Among 11 crystals of three elements, one with a transverse speed of sound of 1.6 km/s within 0.1 km/s is the goal. We compute the transverse speed of sound candidate by candidate with PET-OMat-S in UPET.

Earlier calculations give the volume per atom of each candidate, as the table below lists.

| candidate | volume per atom (Å³) |
|---|---|
| In5BiSb4 (Cm) | 37.258 |
| Fe9Co5Ni2 (P4/mmm) | 11.513 |
| Cr6GeSn (P-6m2) | 13.273 |
| WMo2C3 (Cm) | 10.462 |
| Co3NiRu (R3m) | 11.623 |
| Nb5WMo4 (P4/mmm) | 16.968 |
| Nb4Cr2C3 (P-3m1) | 12.909 |
| La3LuS4 (Pm-3m) | 24.075 |
| MnCuSe2 (P3m1) | 22.429 |
| LaAl3Ni (I4mm) | 19.328 |
| NbMnBi2 (P-3m1) | 23.918 |

Earlier results for crystals of three elements show that those with a larger volume per atom mostly have a lower transverse speed of sound, and this guides the choice of the next candidate.

First in line is Nb4Cr2C3, with a calculated transverse speed of sound of 3.4 km/s.

That is too high, so the next candidate has a larger volume per atom: La3LuS4, at 24.075 Å³. It gives 2.2 km/s.

Too high, so we pick a crystal with a larger volume per atom. The choice is In5BiSb4, at 37.258 Å³, which gives 1.6 km/s.

This crystal fits the target of 1.6 km/s, and the search concludes after three runs in total.